The question is at which share of Ta replaced by Ti the entropy at 298 K of TaC (rock salt) reaches 11.95 J/(K·mol of atoms), within 0.40 J/(K·mol of atoms). It is answered by calculations with PBEsol in VASP. At settings other than 0, 25, 50, 75 and 100 %, no runs could be done.

The calculation at 50 % serves as a starting point and gives 16.12 J/(K·mol of atoms). Being too high, the result calls for a change of setting whose direction is not yet known. The run at 0 % gives 20.31 J/(K·mol of atoms). A linear estimate from the last two results places the target near 100 %. The run is made at 100 %, the closest available setting, and yields 11.91 J/(K·mol of atoms). The deviation from the target is now within the tolerance, and the search is concluded.